To see where the volume per atom of InCu7O4 (C2/m) comes to 14.93 Å³ within 0.01 Å³, I varied the biaxial strain in the (001) plane and calculated each case with PBE in GPAW. Of all the settings, only 0, +0.75, +1.5 and +2.25 % are open to me for runs.

I began with 0 %, which gave 14.86 Å³.
The value so far was too low. Since stretching a crystal usually gives it more volume, I knew which side to go to, and the next run at +0.75 % gave 14.90 Å³.
Following a straight line through the last two results, I expected the target near +1.31 %. So I tried +1.5 %, the nearest setting, and got 14.93 Å³.
This meets the target of 14.93 Å³ within the tolerance, and I ended the search after three runs.